# WMoSe4 (P-3m1): search over pressure for a target minimum direct gap

Aim of this series: the pressure giving WMoSe4 (P-3m1) a minimum direct gap of 1.950 eV within 0.007 eV, found from runs with HSE06@PBE in GPAW 26.7.0. Geometry: relaxed with rev-vdW-DF2 prior to the calculations recorded here. Runs were possible only at 0, 1.5, 3 and 6 GPa.

First run at 0 GPa: 1.916 eV.

The first run had used a setting at one end of the range, and its result was too low. Only settings on one side were left, so 3 GPa came next. It gave 1.990 eV.

The last two results, joined by a straight line, put the target near 1.4 GPa. The next run was at 1.5 GPa, the closest available, and gave 1.953 eV.

The result lay within the tolerance, so the search stopped there.